The maximum zone-centre phonon frequency without LO shift of 10 crystals that contain scandium is calculated one candidate at a time, with PET-OMat-S in UPET, until one reaches 728.7 cm⁻¹ within 20.0 cm⁻¹. Each candidate is listed with its known mean atomic mass:

| candidate | structure | mean atomic mass (u) |
|---|---|---|
| Sc4GaPt3 | R-3m | 104 |
| ScIn2N3 | P-3m1 | 53 |
| Y3Sc2Al3N8 | Cm | 34 |
| Sc2InBN4 | P3m1 | 34 |
| Y4MgScRu2 | R-3m | 78 |
| YSc4Al2N7 | Cm | 30 |
| ScIn3 | Cu3Au type | 97 |
| Sc2AlN3 | I4/mmm | 26 |
| ScZn3C2 | P6/mmm | 44 |
| ScNbNi2 | Pm | 64 |

Among crystals that contain scandium, those with a higher mean atomic mass have mostly had a lower maximum zone-centre phonon frequency without LO shift in earlier results, and the search uses this.

The search starts with YSc4Al2N7, which gives 760.0 cm⁻¹.

Too high. Next is a crystal with a higher mean atomic mass: Y3Sc2Al3N8, at 34 u. It gives 723.7 cm⁻¹.

This is within the tolerance, and the search stops at this crystal after two runs.